We want to find the thickness of a film with (10-10) faces at which the mean nearest-neighbour distance of Al2InN3 (P-3m1) reaches 1.990 Å, within 0.004 Å. To answer this, we run calculations with PBE in VASP. The calculations are possible at 5.2, 7.9, 10.5 and 13.1 Å and at no other setting.

The search starts at 5.2 Å, where the result is 1.901 Å.
I start at one end of the range, and the result falls short. This leaves settings on one side only. With 7.9 Å, the value becomes 1.942 Å.
We are moving the right way but have not yet reached the target, so we continue to 10.5 Å and obtain 1.968 Å.
The last change helps but falls short, so the next run goes further, to 13.1 Å. It yields 1.988 Å.
The result falls within the tolerance, so no further run is needed.